Problem: which of the 11 crystals that contain magnesium has a formation energy of -1.47 eV/atom, to within 0.08 eV/atom? The formation energy is calculated with PBEsol in SIESTA, one candidate at a time. Earlier calculations give the volume per atom of each candidate, listed below.

\begin{tabular}{lrr}
\hline
candidate & structure & volume per atom (Å³) \\
\hline
LaMg2 & cubic Laves & 27.256 \\
Mg4CdTe4S & Imm2 & 31.825 \\
MgZn6CdO8 & Imm2 & 12.904 \\
YMg2SbC & P4/mmm & 19.368 \\
MgGeO3 & C2/m & 11.077 \\
MgCdHg2Te4 & Pmm2 & 34.461 \\
CaMgMn2Bi4 & Pmm2 & 25.095 \\
MgHg3O4 & P-4m2 & 15.869 \\
Li2MgIn & Heusler & 18.443 \\
Li4Mg3Bi & Im-3m & 20.118 \\
Mg2ZrTiO6 & P4/mmm & 12.294 \\
\hline
\end{tabular}

Earlier results suggest that, for crystals that contain magnesium, a larger volume per atom usually comes with a higher formation energy, so we choose accordingly. We begin with Li4Mg3Bi, which gives -0.22 eV/atom. Too high, so MgGeO3 is tried next, with its smaller volume per atom of 11.077 Å³. Result: -2.16 eV/atom. A linear estimate from the last two results gives a volume per atom of roughly 14.293 Å³. The closest remaining candidate is MgZn6CdO8, at 12.904 Å³, which gives -1.60 eV/atom. Too low, so MgHg3O4 is tried next, with its larger volume per atom of 15.869 Å³. Result: -0.96 eV/atom. After four runs, the search ends without a match. The results and the guiding rule place the wanted volume per atom between 12.904 Å³ and 15.869 Å³, but no remaining candidate lies within these bounds. Closest was MgZn6CdO8, with -1.60 eV/atom.